Goal: a minimum direct gap of 2.173 eV, to within 0.080 eV. The candidates are 11 crystals that contain gallium. LDA calculations in CP2K 2026.2 are run for one at a time. We start from earlier calculations. They give the following mean nearest-neighbour distance for the candidates.

| candidate | mean nearest-neighbour distance (Å) |
|---|---|
| Ga3Te2Se (C2/m) | 2.489 |
| Ga2CdO4 (spinel) | 2.020 |
| GaAlSb2 (Cm) | 2.627 |
| AlGa3SbP3 (Pmm2) | 2.390 |
| ZnGa2S4 (I-4) | 2.277 |
| AlGa2Sb3 (P3m1) | 2.626 |
| ScGa2BN4 (Cm) | 1.760 |
| GaInAsP (P-4m2) | 2.451 |
| AlGa2InP4 (P-42m) | 2.374 |
| GaAlN2 (Pmma) | 1.793 |
| GaInO3 (R-3) | 1.978 |

Among crystals that contain gallium, a larger mean nearest-neighbour distance mostly goes with a smaller minimum direct gap. Earlier results show this. We use it to pick the next candidate.

The first candidate is Ga3Te2Se. Its minimum direct gap comes out at 0.740 eV. That is too low. So a crystal with a smaller mean nearest-neighbour distance comes next: GaInO3, whose mean nearest-neighbour distance is 1.978 Å. It gives 1.895 eV. By a straight line through the last two points, the target needs a mean nearest-neighbour distance near 1.855 Å. GaAlN2 is closest, at 1.793 Å, and gives 2.184 eV. The result matches 2.173 eV within the tolerance. The search among the crystals stops here.